Tuning the lattice parameter c of GaInO3 (C2/m) by pressure

At which pressure does the lattice parameter c of GaInO3 (C2/m) reach 6.04 Å, within 0.01 Å? This was determined by PET-OMat-S+D3(BJ) calculations in UPET 0.3.1. Only the following settings can be computed: 0, 2.5, 5 and 10 GPa.

At 0 GPa, the initial calculation yields 6.07 Å. So far the value is too high. It is known that pressure usually shortens the lattice parameters. The search therefore continues with 2.5 GPa, and the result is 6.04 Å. As this lies within the tolerance around the target value, 6.04 Å, the search stops here after two runs.